Goal of this workflow: a volume per atom of 13.696 Å³ (within 0.100 Å³) for SrCuO2 (Cmcm), reached by adjusting the pressure. Each run is an r2SCAN calculation in VASP. You can choose from 0, 5, 10, 15 and 20 GPa. Other settings cannot be run.

Our first setting is 0 GPa, which gives 14.319 Å³. The current result is too high. It is known that pressure lowers the volume per atom, so the search continues with 5 GPa. This gives 13.628 Å³. The result falls within the tolerance, which completes the search.